This search concerned the biaxial strain in the (001) plane needed for NbGa3 (I4/mmm) to reach a mean nearest-neighbour distance of 2.63 Å, within 0.01 Å. The mean nearest-neighbour distance was calculated with LDA, using GPAW. Only the settings -1.5, -0.75, 0, +0.75 and +1.5 % were available for the runs.

The first value obtained, at +0.75 %, was 2.67 Å. The value so far was too high. Since stretching a crystal usually moves its atoms apart, the next run used -0.75 %, which gave 2.63 Å. The search was therefore finished, having reached 2.63 Å within the tolerance.